At which biaxial strain in its plane does the electron affinity of BN (single layer) come to 0.807 eV, within 0.004 eV? I tried to answer this with r2SCAN calculations in VASP. The settings available to me were limited to 0, +0.8, +1.6 and +2.4 %.

I began with 0 %, which gives 0.797 eV.
Because I had started at an extreme setting and fallen short, there was only one direction left to go. I moved to +1.6 % and obtained 0.817 eV.
Drawing a straight line through the last two results, I expect the target near +0.80 %. I ran the closest available setting, +0.8 %, and got 0.808 eV.
That is close enough to the target of 0.807 eV, so the search ends after three runs.

Laid out in one place, and in the order in which they were made, the runs look like this.

```
strain (%)  electron affinity (eV)
0                            0.797
1.6                          0.817
0.8                          0.808
```